Crystals with the zinc-blende structure: selection by maximum zone-centre phonon frequency without LO shift

Calculations with PET-OMat-S in UPET are made for one candidate after another, to find which of 13 crystals with the zinc-blende structure has a maximum zone-centre phonon frequency without LO shift of 134 cm⁻¹ within 20 cm⁻¹. Values of bulk modulus from prior calculations are available for all candidates:

```
candidate  bulk modulus (GPa)
AlSb                     49.3
MgTe                     30.1
GaSb                     45.6
ZnO                     128.1
SnPb                     30.1
CdTe                     34.2
GaP                      75.0
SiGe                     72.4
NbC                     193.9
AgI                      26.3
CdSe                     44.5
ZrC                     134.3
ZnTe                     41.0
```

Within crystals with the zinc-blende structure, earlier data show that crystals with a higher bulk modulus mostly also have a higher maximum zone-centre phonon frequency without LO shift. This is used to direct the search.

1. For the first candidate, AlSb, the maximum zone-centre phonon frequency without LO shift is found to be 304 cm⁻¹.
2. Since the result is too high, AgI is chosen next for its lower bulk modulus of 26.3 GPa. The result is 89 cm⁻¹.
3. Since the result is too low, ZnTe is chosen next for its higher bulk modulus of 41.0 GPa. The result is 166 cm⁻¹.
4. A linear estimate places the target at a bulk modulus of about 34.9 GPa. Among the remaining candidates, CdTe is nearest with 34.2 GPa, and its result is 129 cm⁻¹.

This lies within the tolerance of the target, and the crystal is the one looked for. The search ends after four runs.